Screening crystals of three elements by estimated Vickers hardness

We search 14 crystals of three elements for one with an estimated Vickers hardness of 6.29 GPa within 0.30 GPa, calculating the estimated Vickers hardness with PET-OMAD-S in UPET 0.3.1 for one candidate at a time. For each candidate, the mean nearest-neighbour distance is known from earlier calculations and appears in the table below.

| candidate | structure | mean nearest-neighbour distance (Å) |
|---|---|---|
| Al5Sb4As | Cm | 2.60 |
| SiGe5N8 | R-3m | 1.90 |
| Ga3As2P | I-4m2 | 2.41 |
| GaIn2Sb3 | I-4m2 | 2.74 |
| Si8GeSn3 | C2 | 2.44 |
| AlIn2As3 | P3m1 | 2.54 |
| In2PN | P-4m2 | 2.29 |
| Al3InSb4 | R3m | 2.68 |
| Si5Ge4Sn | R3m | 2.41 |
| AlB3As4 | P-43m | 2.16 |
| Ga3As2P | Imm2 | 2.39 |
| Ga3BAs4 | P-43m | 2.25 |
| Al4As3P | Pmm2 | 2.42 |
| Ga4P3N | P-43m | 2.15 |

In earlier results for crystals of three elements, the estimated Vickers hardness is mostly lower where the mean nearest-neighbour distance is larger. This guides which candidate we examine next. A first calculation for In2PN gives 5.93 GPa. This is too low, so we turn to a crystal with a smaller mean nearest-neighbour distance: Ga3BAs4, with 2.25 Å, gives 6.39 GPa. This crystal is the one sought, and the search ends.